**Screening crystals that contain germanium for a target minimum direct gap**

This search looked for a crystal among 14 crystals that contain germanium whose minimum direct gap was 1.885 eV to within 0.080 eV. Each candidate was calculated separately with r2SCAN+rVV10 in VASP 6.6.1.

The following values of mean nearest-neighbour distance, one per candidate, came from earlier calculations.

| candidate | mean nearest-neighbour distance (Å) |
|---|---|
| GeBi2Sb2I2 (R-3m) | 3.091 |
| GeSnS2 (Cm) | 2.563 |
| GePbC2 (P-6m2) | 2.025 |
| ScGe2BiTe5 (P3m1) | 2.942 |
| SiGe (zinc blende) | 2.395 |
| GeSnSe4 (P-3m1) | 2.641 |
| GeH4 (C2/c) | 1.294 |
| GeBi3SbSe7 (P3m1) | 2.848 |
| In2Ge2S5 (P-3m1) | 2.605 |
| Ge3Sn3N8 (R3) | 1.890 |
| ScGe2SbS5 (P3m1) | 2.617 |
| Ge3N4 (P6_3/m) | 1.844 |
| GeSnS3 (P2_1/c) | 2.297 |
| Ge4Te3S (Pm) | 2.672 |

In earlier results for crystals that contain germanium, a smaller minimum direct gap was mostly found where the mean nearest-neighbour distance was larger. This trend guided the search.

1. The first candidate was Ge3N4, with a minimum direct gap of 2.509 eV.
2. Since the last result exceeded the target, GeSnS3 was tried next, as its mean nearest-neighbour distance of 2.297 Å was larger. It gave 1.872 eV.

With a result within the tolerance around the target of 1.885 eV, this crystal was taken as the match after two runs.